**Tuning the Fermi velocity of PdPtTe2 (P-3m1) by pressure**

Task: find the pressure at which the Fermi velocity of PdPtTe2 (P-3m1) reaches 5.881 ×10⁵ m/s, within 0.004 ×10⁵ m/s. Calculations with PBEsol in VASP answer this. Calculations can be set up at 0, 1, 2, 3 and 4 GPa and at no other settings.

A first calculation at 0 GPa yields 5.796 ×10⁵ m/s. The opening run at the end of the available range fell short of the target. With one side excluded, 1 GPa is tried next. It gives 5.819 ×10⁵ m/s. The last two runs, joined by a straight line, meet the target at roughly 3.7 GPa. The next run is at 4 GPa: 5.882 ×10⁵ m/s. The result lies within the tolerance, and no further runs are needed.